## Screening crystals of space group I4/mcm for a target volume per atom

Task: find which of 14 crystals of space group I4/mcm has a volume per atom of 16.3 Å³, within 0.5 Å³. The volume per atom is calculated for one candidate at a time with PBE in VASP.

The mean atomic mass of each candidate is already known:

| candidate | mean atomic mass (u) |
|---|---|
| Ho5Ni2Bi | 144 |
| MnFe4B2P | 41 |
| CaZrO3 | 36 |
| TbNi9Ge4 | 70 |
| Ta2Si | 130 |
| LuCo9Si4 | 58 |
| LaCo9Si4 | 56 |
| BaSm2FeS5 | 73 |
| MnPdGe4 | 75 |
| MnFe4AsC2 | 47 |
| BaNi9Si4 | 56 |
| MnFe4SiP2 | 46 |
| Ta2Ag | 157 |
| Tb5Fe2Si | 117 |

Among crystals of space group I4/mcm, earlier results show that a higher mean atomic mass mostly goes with a larger volume per atom. This guides the choice of candidates. Run 1: LuCo9Si4, giving 12.0 Å³. Too low. A candidate with a higher mean atomic mass is next, MnPdGe4 (75 u), which gives 16.7 Å³. The search stops here, since this crystal matches 16.3 Å³.